To find the strain along [110] under uniaxial stress at which the volume per atom of BiClO (P4/nmm) is 18.786 Å³, within 0.010 Å³, I ran a series of calculations with PBE+D3(BJ) in Quantum ESPRESSO. Runs are possible only at 0, +1.5, +3 and +4.5 %, so that is the set of settings to choose from.

To begin with I tried 0 %, which gave 18.619 Å³.

The value so far was too low, and since stretching a crystal usually gives it more volume, the next setting had to lie on the side that corrects this. I chose +1.5 %, which gave 18.700 Å³.

From a linear estimate based on the last two runs, the target should lie near +3.1 %, so I went to the nearest available setting, +3 %, and got 18.786 Å³.

This run, at +3 %, gave 18.786 Å³, which is close enough to 18.786 Å³, and so three runs were enough.